The question is which of 10 films that contain phosphorus has a minimum direct gap of 0.623 eV, within 0.060 eV. The minimum direct gap is calculated with PBE in VASP, one candidate after the other.

Earlier calculations provide the mean nearest-neighbour distance for all candidates, as listed here.

| candidate | crystal structure | film | mean nearest-neighbour distance (Å) |
|---|---|---|---|
| CaZrPN(11-20) | R3m | 3.5 Å | 2.23 |
| AlGa2P2N(010) | – | 7 Å, P at the surface | 2.05 |
| AlGa4P5(100) | Imm2 | 3.9 Å | 2.30 |
| Al3In2As3P2(11-20) | R3m | 4.1 Å | 2.41 |
| AlGa2P3(100) | Cmc2_1 | 11.6 Å | 2.35 |
| Al3GaSb2P2(11-20) | R3m | 8.3 Å | 2.48 |
| AlIn2SbP2(010) | Imm2 | 8.6 Å | 2.54 |
| Al2GaAsP2(010) | Imm2 | 3.9 Å | 2.33 |
| In3SbAsP(100) | Imm2 | 6.6 Å | 2.67 |
| Ga2AsP(100) | – | 8 Å, As at the surface | 2.38 |

The choice follows a trend seen in earlier results for films that contain phosphorus. When the mean nearest-neighbour distance is larger, the minimum direct gap is mostly smaller.

The search begins with AlGa2P2N(010), which gives 1.822 eV. Too high. We pick a candidate with a larger mean nearest-neighbour distance, Al3In2As3P2(11-20) (2.41 Å). The result is 1.987 eV. Al3In2As3P2(11-20) goes the wrong way. The mean nearest-neighbour distance alone does not decide the result. We continue. Being above the target, the result calls for a larger mean nearest-neighbour distance. The next candidate, In3SbAsP(100) at 2.67 Å, gives 0.584 eV. This is the crystal the search looked for.